Using PBE in CP2K, we searched for the share of Br replaced by I at which the volume per atom of CsPbBr3 (cubic perovskite) came to 50.2 Å³, within 0.5 Å³. Calculations could be done only for the settings 0, 33.3, 66.7 and 100 %, and no values between or beyond these were available.

At 0 %, the first calculation gave 43.9 Å³. Since the first run had been at the end of the available settings and its value was too low, the remaining candidates all lay on one side. Running 66.7 % next gave 50.1 Å³. The result was within the tolerance, and the search ended here after two runs.